### Finding a crystal with a wanted formation energy among crystals of four elements

There are 12 crystals of four elements to choose from, and the one wanted has a formation energy of -1.6249 eV/atom, to within 0.0700 eV/atom. Its formation energy is found by calculations with PBEsol in VASP, done for one candidate after another. From previous calculations, the mean nearest-neighbour distance is known for all of the candidates. These values are collected in the table.

| candidate | mean nearest-neighbour distance (Å) |
|---|---|
| InNi3Pd3Sn (Pmm2) | 2.50 |
| Sr2AlCdHg4 (R-3m) | 3.15 |
| Al2Ga3Sb2P3 (R3m) | 2.42 |
| HfCrCN (P4/mmm) | 2.16 |
| LaNiPtSi2 (I4mm) | 2.51 |
| TaPbSbO6 (F-43m) | 2.06 |
| Ba2CeRuO6 (Fm-3m) | 2.20 |
| Zr2HfNbN4 (R3m) | 2.23 |
| Sr2FeBiO6 (P4/mmm) | 2.11 |
| Al3CoNiIr (P4mm) | 2.49 |
| TiCu4GeSe6 (Cm) | 2.38 |
| ZnHgTeSe (Pmm2) | 2.57 |

Previous results for crystals of four elements indicate that the formation energy is mostly higher where the mean nearest-neighbour distance is larger. This relation guided the search.

For the first candidate, Al2Ga3Sb2P3, the calculated formation energy is -0.2401 eV/atom. The value is too high. The next choice is therefore Sr2FeBiO6, which has a smaller mean nearest-neighbour distance of 2.11 Å, and its result is -1.8932 eV/atom. The last two results give a straight line. The target lies at a mean nearest-neighbour distance of about 2.16 Å. Of the candidates left, HfCrCN is closest (2.16 Å). It gives -0.8014 eV/atom. Taking the results so far together with the rule that guided the search, the crystal we were looking for should have a mean nearest-neighbour distance between 2.11 Å and 2.16 Å. None of the remaining candidates falls in that range, so the search ends here without a match. The closest result was that of Sr2FeBiO6, at -1.8932 eV/atom.